A density of 12.8 g/cm³ is wanted, within 0.3 g/cm³. The candidates are 10 crystals of space group R-3m. Each is calculated in turn, with LDA in VASP. The table below gives the known mean atomic mass of every candidate.

| candidate | mean atomic mass (u) |
|---|---|
| TaC | 96 |
| NaSn2As2 | 82 |
| RbKPb2O3 | 84 |
| RbKSn2O3 | 59 |
| CdHgC2N4 | 49 |
| TaNb | 137 |
| Hg5Te3Se2 | 154 |
| B6P | 14 |
| RbKGe2O3 | 45 |
| Y2ScAlN4 | 38 |

Among crystals of space group R-3m, a higher mean atomic mass has mostly been found together with a higher density. The choice of candidates is guided by this.

The first choice is NaSn2As2, with a result of 5.5 g/cm³. The value is too low. The next candidate, TaNb, has a higher mean atomic mass (137 u). For it, 12.6 g/cm³ is obtained. The crystal sought has therefore been found.